This record follows a search through 11 films that contain aluminium for an electron affinity of 3.583 eV, within 0.030 eV. Each candidate is calculated in turn with PBE, using the unnamed code. For each candidate, the band gap from earlier calculations is as follows.

| candidate | crystal structure | film | band gap (eV) |
|---|---|---|---|
| TaAlN2O(010) | Cc | 12.2 Å | 1.33 |
| Al4Ga6Sb5P5(11-20) | – | 9 Å, P at the surface | 0.49 |
| YAlO3(11-20) | R-3c | 5.3 Å | 3.93 |
| Al3InSb2P2(010) | Cm | 4.2 Å | 1.73 |
| AlGa2SbP2(010) | – | 12 Å, Sb at the surface | 0.21 |
| AlGaB2N4(010) | – | 10 Å, Ga at the surface | 1.56 |
| AlP(110) | zinc blende | 3.9 Å | 2.30 |
| Al2TeC(11-20) | R3m | 10.8 Å | 0.62 |
| Al4Ga6Sb5As5(11-20) | – | 9 Å, As at the surface | 0.73 |
| AlAs(110) | zinc blende | 16.2 Å | 1.04 |
| Sc3Al2N5(100) | C2/m | 3.5 Å | 0.90 |

Earlier results for films that contain aluminium show that those with a larger band gap mostly have a smaller electron affinity. This guides the choice of the next candidate. The first candidate is Al2TeC(11-20), whose electron affinity comes out at 3.973 eV. Since the result exceeds the target, the next choice is AlGaB2N4(010), whose band gap of 1.56 eV is larger. It yields 3.566 eV. This is the crystal we were looking for, and the search ends here.